## Locating a prescribed elastic constant C33 among crystals that contain magnesium

Question: which of the 14 crystals that contain magnesium has an elastic constant C33 of 70.40 GPa, within 8.00 GPa? The elastic constant C33 is calculated with PBE in VASP 6.6.1, one candidate at a time. The formation energy of each candidate is known from earlier calculations:

| candidate | structure | formation energy (eV/atom) |
|---|---|---|
| Mg2PBr | P3m1 | −0.9799 |
| Mg3ZnIn2 | P-62m | −0.0389 |
| MgZn2N2 | P-3m1 | −0.1697 |
| MgZn4O5 | R-3m | −1.5779 |
| Mg2TiGeO6 | R3 | −2.5348 |
| MgSnO3 | R-3 | −2.0903 |
| Mg2CdBiCl3 | P4/mmm | −0.9301 |
| BaMg2Sb2 | P-3m1 | −0.7718 |
| MgZn6CdS8 | P-42m | −0.8480 |
| MgZnSe2 | P4/mmm | −0.8089 |
| Mg2AsI | R3m | −0.6496 |
| MgCdTe2 | R3m | −0.6654 |
| MgZnSn2O6 | R3 | −1.7998 |
| Mg2ZrGeO6 | R3 | −2.5939 |

Among crystals that contain magnesium, a higher formation energy has mostly gone with a lower elastic constant C33 in earlier results. The choice of candidate follows this trend.

For Mg2PBr, the first candidate, the elastic constant C33 is 95.90 GPa. Too high. Next candidate, higher in formation energy: MgZnSe2 (−0.8089 eV/atom), with 111.41 GPa. Result for MgZnSe2: further from the target, against expectation from formation energy. The search continues nonetheless. Since the last result is too high, the next candidate has a higher formation energy: Mg2AsI, at −0.6496 eV/atom, giving 12.57 GPa. A straight line through the last two results puts the target at a formation energy of about −0.7428 eV/atom. Nearest among those left: BaMg2Sb2 (−0.7718 eV/atom), which gives 65.18 GPa. The result matches the target 70.40 GPa, so this is the crystal looked for. The search stops after four runs.